## Selecting from crystals of two elements by band gap

Calculations with PBEsol+D3(BJ) in PySCF 2.15.1, one candidate at a time, are to find which of 10 crystals of two elements has a band gap of 2.6 eV within 0.1 eV. Before these calculations, the structures were relaxed with PBEsol. The table gives the known mean atomic mass of each candidate.

| candidate | structure | mean atomic mass (u) |
|---|---|---|
| InAs | wurtzite | 94.9 |
| GaAs | zinc blende | 72.3 |
| GeS2 | I-42d | 45.6 |
| ZnS | wurtzite | 48.7 |
| ZnSe | zinc blende | 72.2 |
| In2Se3 | P6_1 | 93.3 |
| CdSe | zinc blende | 95.7 |
| SiC | zinc blende | 20.0 |
| SrH2 | Pnma | 29.9 |
| InN | wurtzite | 64.4 |

In crystals of two elements, as earlier results show, the band gap mostly falls as the mean atomic mass rises, being smaller where the mean atomic mass is higher, and the choice follows this. The search starts with In2Se3, which gives 1.0 eV. Since the result is too low, GeS2 is taken next, with its lower mean atomic mass of 45.6 u. It gives 2.4 eV. A straight line through the two latest results suggests a mean atomic mass near 38.8 u. The remaining crystal closest to it is SrH2 (29.9 u), with a result of 3.0 eV. The results so far, together with the rule that guided the search, place the mean atomic mass of the wanted crystal between 29.9 u and 45.6 u, yet no untried candidate falls in that interval. The closest result, 2.4 eV, belongs to GeS2, and the search ends here after three runs.